Which of 10 crystals of space group P3m1 has a minimum direct gap of 0.43 eV, within 0.06 eV? We calculate the minimum direct gap one candidate at a time with r2SCAN in GPAW. For each candidate, the volume per atom is known from earlier calculations:

```
candidate   volume per atom (Å³)
Si3Sn                     23.496
Zn3HgTe4                  30.064
Sn2PbTe2Se                31.361
Al2GaAs2P                 22.115
Be2Hg2SeS3                20.682
YScAlN3                   11.400
Ga5InSb6                  29.690
NaLi5Sb2                  21.442
HfSi5C6                   11.272
In2AsP                    27.022
```

Earlier results show a trend for crystals of space group P3m1. A larger volume per atom usually comes with a smaller minimum direct gap. We choose candidates with this in mind.

The first candidate is Be2Hg2SeS3. Its minimum direct gap comes out as 0.82 eV. Too high. Next is Si3Sn, whose volume per atom is larger, at 23.496 Å³. The result is 0.38 eV. That matches 0.43 eV. The search ends after two runs.